# Matching a target band gap within crystals that contain oxygen

Among 14 crystals that contain oxygen, the aim is to find one whose band gap is 6.32 eV, within 0.30 eV. Each candidate is calculated in turn with PBE0 using the unnamed plane-wave code.

The table below lists the volume per atom of every candidate, taken from earlier calculations.

| candidate | structure | volume per atom (Å³) |
|---|---|---|
| SiO2 | P6_422 | 13.65 |
| SiO2 | P4_2/nmc | 10.89 |
| Gd2O3 | P-3m1 | 14.19 |
| BaZrO3 | cubic perovskite | 14.73 |
| ZrO2 | Pca2_1 | 11.28 |
| SnO | rock salt | 16.33 |
| SiO2 | I-42d | 14.96 |
| SiO2 | P4_12_12 | 14.29 |
| CaO | rock salt | 13.78 |
| HfO2 | P4_2/nmc | 11.09 |
| SiO2 | P3_221 | 12.63 |
| Mg3SnO | Pm-3m | 16.41 |
| SiO2 | P3_121 | 12.62 |
| Mg2SO | P3m1 | 16.87 |

Among crystals that contain oxygen, a larger volume per atom has mostly gone with a smaller band gap in earlier results, and the search uses this as a guide. The search starts with Gd2O3, whose band gap comes out as 5.98 eV. That is too low, so a crystal with a smaller volume per atom comes next: SiO2 (P6_422), whose volume per atom is 13.65 Å³. It gives 8.27 eV. Too high, so CaO is tried next, with a larger volume per atom of 13.78 Å³. Its result is 6.05 eV. That matches the target of 6.32 eV, and the search stops with this crystal.